The question is which of 10 crystals of space group R-3c has a band gap of 5.84 eV, within 0.20 eV. The band gap is calculated with PBE+D3 in SIESTA, one candidate after the other. The following table gives the known volume per atom of the candidates. All values are from earlier calculations.

| candidate | volume per atom (Å³) |
|---|---|
| CaCO3 | 12.454 |
| Al2S3 | 17.473 |
| LaAlO3 | 11.004 |
| CdCO3 | 11.788 |
| LiBiO3 | 12.582 |
| LaGaO3 | 12.092 |
| LiNO3 | 9.580 |
| GaBiO3 | 12.078 |
| Al2O3 | 8.681 |
| In2O3 | 13.336 |

The search relies on a rule for crystals of space group R-3c. From earlier results, those with a larger volume per atom mostly show a smaller band gap. The search begins with CdCO3, which gives 2.79 eV. This is too low. So a crystal with a smaller volume per atom is next: Al2O3, with 8.681 Å³. It gives 5.91 eV. This is the crystal the search looked for.